This section describes a search over 11 crystals of space group R3m. The target is an effective electron mass of 0.343 mₑ, with a tolerance of 0.010 mₑ, and each effective electron mass is computed with LDA in VASP 6.6.1, one candidate at a time. Earlier calculations provide the minimum direct gap of every candidate, as summarized in the following table.

| candidate | minimum direct gap (eV) |
|---|---|
| Al3Ga2Sb5 | 0.56 |
| Mg3BeHg3S7 | 0.54 |
| ZnSiN2 | 0.89 |
| InBN2 | 0.94 |
| Zn5Te4S | 0.45 |
| Al3Ga2As5 | 1.08 |
| YSc2In2N5 | 0.99 |
| Al3Ga2P5 | 1.93 |
| Bi2TeSeS | 0.65 |
| MgZn4S5 | 2.20 |
| Ga5AsP4 | 1.29 |

Earlier results for crystals of space group R3m show that those with a larger minimum direct gap mostly also have a larger effective electron mass. We used this to guide the choice of candidates.

We start with Mg3BeHg3S7, which gives 0.125 mₑ. Since the value is too low, the next choice is Al3Ga2P5, with a larger minimum direct gap of 1.93 eV. Its result is 0.337 mₑ. With 0.337 mₑ, Al3Ga2P5 is within tolerance, so it is the answer. In total we needed two runs.